## Finding a crystal with the right mean nearest-neighbour distance among crystals that contain oxygen

Our question: among 10 crystals that contain oxygen, which one has a mean nearest-neighbour distance of 2.121 Å, to within 0.010 Å? Each candidate is calculated separately with PET-MAD-S 1.6 in UPET.

Before starting, it helps to list what we already know: the mean atomic mass of every candidate.

| candidate | structure | mean atomic mass (u) |
|---|---|---|
| LiLaHfTiO6 | F-43m | 46.82 |
| Sc2O3 | Ia-3 | 27.58 |
| Ta3SbO10 | Pmm2 | 58.90 |
| CrMoO6 | Cmmm | 30.49 |
| Sr2HfTiO6 | Fm-3m | 49.76 |
| BaSrHfTiO6 | I-4 | 54.73 |
| Ba2ScTaO6 | Amm2 | 59.66 |
| LiGaO2 | P6_3/mmc | 27.17 |
| Sr3W2O9 | R-3c | 55.32 |
| CaZnO2 | P3m1 | 34.36 |

For crystals that contain oxygen, earlier results suggest that a higher mean atomic mass usually goes with a larger mean nearest-neighbour distance. This helps us decide which candidate to try.

Starting with BaSrHfTiO6, we get a mean nearest-neighbour distance of 2.143 Å. To bring the value down toward the target, we try Sr2HfTiO6, with a lower mean atomic mass of 49.76 u. The result is 2.139 Å. A linear estimate from the last two results suggests a mean atomic mass of about 27.40 u. Among the crystals still left, Sc2O3 is nearest, at 27.58 u. Its result is 2.085 Å. The result is below the target. Following the rule of thumb, we move to a higher mean atomic mass and choose CrMoO6 (30.49 u), which gives 1.819 Å. This is a reminder that a rule of thumb can fail: CrMoO6 took us further from the target. The mean atomic mass is not the only factor, so we keep searching. Since the value falls short, we look for a higher mean atomic mass. LiLaHfTiO6 has 46.82 u, and its result is 2.116 Å. This crystal matches the target closely enough, and the search is complete.